At which share of Cs replaced by K does the longitudinal speed of sound of CsF (rock salt) equal 2.9 km/s, within 0.1 km/s? The question is answered by PBEsol calculations in Quantum ESPRESSO 7.5. The setting can take only the values 0, 25, 75 and 100 %, and no others are available for calculation.

At 75 %, the first run yields 3.9 km/s. This value is too high, and a single run does not show which way to go. A second run is therefore made at 100 %, giving 4.7 km/s.

The straight line through the two most recent points crosses the target at about 44 %. A run at 25 %, the nearest available setting, gives 3.1 km/s. The change was in the right direction but insufficient. Continuing to 0 % gives 2.9 km/s. As this is within the tolerance of the target value, no further runs were made. The search required four runs.